## Determination of the thickness of a film with (010) faces at which TiPtSi (Pnma) attains a target work function

The aim was to find the thickness of a film with (010) faces for which the work function of TiPtSi (Pnma) equals 4.71 eV to within 0.01 eV. To this end, r2SCAN+SOC calculations were run with the unnamed plane-wave code. The crystal structures had been relaxed beforehand with PBEsol. Calculations can be performed only at the following settings: 3.8, 5.7, 7.6 and 9.4 Å.

A first calculation was made at 3.8 Å, yielding 4.53 eV. A value below the target was obtained in the first run, which used a setting at one end of the range. The search is therefore continued on the one remaining side, with 5.7 Å. The result is 4.65 eV.

The last step went in the right direction but not far enough. The next run was therefore made further on, at 7.6 Å, and gave 4.71 eV. The tolerance is met, and the search is concluded with three runs in total.